## On the pressure required for a given mean nearest-neighbour distance of TaSbO5 (I4mm)

Which pressure brings the mean nearest-neighbour distance of TaSbO5 (I4mm) to 1.878 Å, within 0.002 Å? Calculations with PBEsol in VASP 6.6.1 can answer this. No settings other than 0, 3, 6 and 12 GPa can be used for the runs.

At 0 GPa, the calculation gives 1.902 Å. At this point the result is too high. It is known that pressure usually brings the atoms closer together, so the search moves to 6 GPa. This gives 1.877 Å. This lies within the tolerance, so the search ends here.